A search of crystals of four elements for a given basal-plane lattice thermal conductivity at 300 K

The task is to find, among 10 crystals of four elements, one with a basal-plane lattice thermal conductivity at 300 K of 7.7 W/(m K), within 0.4 W/(m K). Candidates are calculated one by one with PET-MAD-S 1.6+D3(BJ) in UPET 0.3.1. Below are the candidates with their transverse speed of sound, taken from earlier calculations.

\begin{tabular}{lr}
\hline
candidate & transverse speed of sound (km/s) \\
\hline
CaAlPO (P6\_3mc) & 4.3 \\
Zn2CdHgS4 (R3m) & 1.9 \\
CaAlSbO (P6\_3mc) & 3.0 \\
MgCd4Te3Se2 (R3m) & 1.6 \\
Zn2CdHgSe4 (R3m) & 1.8 \\
CaAlBiO (P6\_3mc) & 2.5 \\
CaAlAsO (P6\_3mc) & 3.6 \\
Li2Zn2AsP (P-4m2) & 3.5 \\
Cd4HgTe3Se2 (R3m) & 1.5 \\
ZnCd4Te3Se2 (R3m) & 1.6 \\
\hline
\end{tabular}

We rely on a trend seen in crystals of four elements. There, the basal-plane lattice thermal conductivity at 300 K is mostly higher when the transverse speed of sound is higher. The trend applies only to crystals of four elements.

1. MgCd4Te3Se2 is calculated first and gives 3.4 W/(m K).
2. Since the result is too low, the next choice is CaAlBiO, with a higher transverse speed of sound of 2.5 km/s. The calculation gives 4.5 W/(m K).
3. This is too low. The next candidate should have a higher transverse speed of sound. CaAlSbO, at 3.0 km/s, gives 4.8 W/(m K).
4. The value falls short. A higher transverse speed of sound should help, so CaAlAsO (3.6 km/s) is next. It gives 11.0 W/(m K).
5. A linear estimate from the last two results points to a transverse speed of sound of about 3.3 km/s. The closest candidate left is Li2Zn2AsP, with 3.5 km/s. Its result is 7.6 W/(m K).

This crystal meets the target. No further candidates are needed.